The target for HfTiPb2O6 (P4mm) is a mean nearest-neighbour distance of 2.0362 Å, within 0.0020 Å. The setting to find is the biaxial strain in the (001) plane, and PBEsol calculations in VASP are used for it. Keep in mind that runs are restricted to -2, -1, 0, +1 and +2 %.

Run one is at −2 % and yields 2.0262 Å.
We are too low at the moment. Since stretching a crystal usually moves its atoms apart, 0 % is the sensible next step. It comes out at 2.0445 Å.
The linear estimate from the last two runs is about −0.9 %. The closest available setting is −1 %, and it gives 2.0357 Å.
That is within the tolerance, so the search stops here.